The aim was to find the biaxial strain in the (001) plane at which the density of Sr2HfTiO6 (Amm2) came to 6.254 g/cm³, within 0.020 g/cm³. The runs used r2SCAN in VASP 6.6.1. Only a fixed set of settings was available for the simulations: -1.5, 0, +1.5 and +3 %.

The search began at 0 %, which gave 6.330 g/cm³. The value so far was too high. Since stretching a crystal usually lowers its density, the next run used +1.5 %, which gave 6.210 g/cm³. In the end the target of 6.254 g/cm³ was bracketed but not met. The results for the neighbouring settings 0 % and +1.5 % both fell outside the tolerance, with +1.5 % nearer at 6.210 g/cm³. Joining them with a straight line gave an estimate of about +1.0 % for the point where the target would be reached.